# Mg2ZnO3 (P-3m1): strain along [0001] under uniaxial stress required for a target static permittivity

For Mg2ZnO3 (P-3m1), the aim is a static permittivity of 13.51, within 0.06, by adjusting the strain along [0001] under uniaxial stress. Each run is calculated with r2SCAN+D4 in the unnamed plane-wave code. No settings other than -1.6, -0.8, 0, +0.8 and +1.6 % were accessible to the calculations.

At 0 %, the first run yields 13.23. This is too low, and a single run does not show which way to go, so a second run is made at -0.8 %. It gives 12.96. Drawn through the last two runs, a straight line meets the target at about +0.83 %. The next run is at +0.8 %, the nearest setting, and gives 13.53. The search thus ends after three runs, the target of 13.51 being met within the tolerance.